## Adjusting the electron affinity of WMo3S8 (single layer) by varying the biaxial strain in its plane

The question is at which biaxial strain in its plane the electron affinity of WMo3S8 (single layer) reaches 4.508 eV, within 0.020 eV. Calculations with LDA in GPAW provide the answer. Only the settings 0, +0.8, +1.6 and +3.2 % can be examined, as the runs are restricted to these values.

At 0 %, the initial run yields 4.286 eV. With the first run placed at one end of the range of settings and its result too low, the remaining candidates all lay on one side, and the following run, at +0.8 %, gave 4.394 eV.

A linear estimate based on the two most recent runs places the target near +1.64 %, so the next calculation is made at +1.6 %, the closest available setting. It yields 4.520 eV. This lies within the tolerance, and the search ended there.